Finding the pressure that gives WMo3Se2S6 (Cm) the wanted lattice parameter a

For WMo3Se2S6 (Cm) we search for the pressure that gives a lattice parameter a of 24.9262 Å within 0.0600 Å. Each run is a PET-OMat-S+D3(BJ) calculation in UPET. Runs are possible only at 0, 1.5, 3 and 6 GPa.

A first calculation at 0 GPa yields 25.3815 Å.
The current result is too high. It helps to recall that pressure usually shortens the lattice parameters. Following that, we moved to 1.5 GPa, with a result of 24.9176 Å.
That is within the tolerance, so the search ends here.